Find the thickness of a film with (11-20) faces for which the surface energy of CoAg (WC type) equals 1.180 J/m², within 0.008 J/m². The calculations use PBEsol and run in VASP. Calculations are available only at 5.3, 6.7, 8 and 9.3 Å.

We start at 8 Å. The result is 1.196 J/m².

The value is above the target. We do not yet know the direction. A second run at 9.3 Å gives 1.177 J/m². This value is close enough to the target of 1.180 J/m². The search stops here.